### Candidate crystals that contain nitrogen for a prescribed longitudinal speed of sound

We seek a crystal with a longitudinal speed of sound of 5.9 km/s, within 0.2 km/s, among 12 crystals that contain nitrogen. Each candidate is calculated in turn with PBE, using VASP. Earlier calculations give the volume per atom of each candidate. The values are listed below.

| candidate | structure | volume per atom (Å³) |
|---|---|---|
| HfNF | P-1 | 13.75 |
| Li2HfN2 | P-3m1 | 10.00 |
| SiSnN2O | Cc | 15.28 |
| TaN | NiAs type | 10.76 |
| ZrHf3N4 | Cmmm | 11.78 |
| YN | zinc blende | 18.36 |
| BaCNClO | P2_1/m | 19.98 |
| HfMoN2 | P-3m1 | 11.00 |
| YInN2 | P3m1 | 17.15 |
| SiGe3N4O2 | P1 | 13.69 |
| YAl2N3 | P-3m1 | 10.52 |
| B3P2N | P3m1 | 9.86 |

For crystals that contain nitrogen, the longitudinal speed of sound has mostly decreased as the volume per atom increased in earlier results. The choice of the next candidate follows this pattern.

HfMoN2 is calculated first. The result is 6.9 km/s. The value exceeds the target, so the search moves to a larger volume per atom. The next candidate, SiGe3N4O2, has 13.69 Å³. It yields 6.5 km/s. A linear estimate from the last two results places the target near a volume per atom of 17.72 Å³. The closest remaining candidate is YInN2, at 17.15 Å³. Its result is 5.4 km/s. Fitting a straight line through the last two results points to a volume per atom of about 15.58 Å³. SiSnN2O is the closest candidate left, at 15.28 Å³, and gives 5.8 km/s. This is the crystal that was looked for. No further candidate needs to be examined.